Runs with CHGNet 0.3.0 in the chgnet package are used to find the biaxial strain in the (001) plane at which the mean nearest-neighbour distance of Hf2Ti3N5 (Immm) equals 2.1600 Å within 0.0010 Å. Calculations are available only at the following settings: -1.6, -0.8, 0, +0.8 and +1.6 %.

We start at 0 % and obtain 2.1522 Å. So far the result is too low. It is known that stretching a crystal usually moves its atoms apart. The search therefore continues with +1.6 % and obtains 2.1593 Å. The search is complete, since the result now meets the target of 2.1600 Å within the tolerance. It used two runs.